Which pressure gives the minimum optical phonon frequency we want for Sr2TiO4 (I4/mmm)

The question for this entry: at which pressure does the minimum optical phonon frequency of Sr2TiO4 (I4/mmm) reach 140.01 cm⁻¹, within 1.00 cm⁻¹? We answer it with PBEsol calculations in VASP. Calculations can be done at 0, 5, 10 and 15 GPa, and at no other setting.

Starting point: 0 GPa, which gives 114.08 cm⁻¹.

With the first run at an end of the range and its value too low, there is just one side left to search. Next in line is 5 GPa, giving 124.58 cm⁻¹.

A straight line through the last two runs reaches the target at about 12.3 GPa. The nearest setting we can use is 10 GPa, and it gives 133.18 cm⁻¹.

Fitting a straight line to the last two runs gives an estimate of about 14.0 GPa. We take 15 GPa, as close as we can get, and obtain 140.37 cm⁻¹.

The result lies within the tolerance, and we stop the search at this point.